Candidate by candidate, r2SCAN calculations in VASP 6.6.1 test 13 crystals of space group P4mm for a formation energy within 0.100 eV/atom of -0.429 eV/atom.

Each candidate's mean nearest-neighbour distance comes from earlier calculations and appears in the table below.

| candidate | mean nearest-neighbour distance (Å) |
|---|---|
| Co2AgPd2Si5 | 2.496 |
| Al5Ni3CuRu | 2.509 |
| BaZn2AsP | 2.609 |
| Ba3ZrTi2O9 | 2.159 |
| Mn2AlGaSn2 | 2.692 |
| Cu3Se2 | 2.440 |
| Mn3Pb | 2.921 |
| Ta2Mo2Si7Ge | 2.624 |
| NaTi2BiO6 | 1.953 |
| NaZr2BiO6 | 2.105 |
| Ti5Al10Rh | 2.741 |
| ZnSn2Pb2Te5 | 3.037 |
| Cu3Te2 | 2.621 |

In earlier results for crystals of space group P4mm, candidates whose mean nearest-neighbour distance is larger mostly have a formation energy that is higher. This guides which one the search tries.

The search starts with NaTi2BiO6. Its formation energy is -2.678 eV/atom. Since the value lies below the target, we choose Al5Ni3CuRu for its larger mean nearest-neighbour distance, 2.509 Å. Its result is -0.631 eV/atom. A straight line through the last two results puts the target at a mean nearest-neighbour distance of about 2.564 Å. Of the remaining candidates, BaZn2AsP comes nearest with 2.609 Å, and it gives -0.705 eV/atom. The result for BaZn2AsP moves away from the target, against the rule of thumb, so the mean nearest-neighbour distance is not all that counts. The search continues. To raise the value, we try Mn2AlGaSn2, with a mean nearest-neighbour distance of 2.692 Å, which is larger. It returns -0.093 eV/atom. Drawing a straight line through the latest two points, we expect the target at a mean nearest-neighbour distance of about 2.646 Å. Ta2Mo2Si7Ge, with 2.624 Å, is the nearest choice and returns -0.363 eV/atom. This is the crystal the search is after, found after five runs.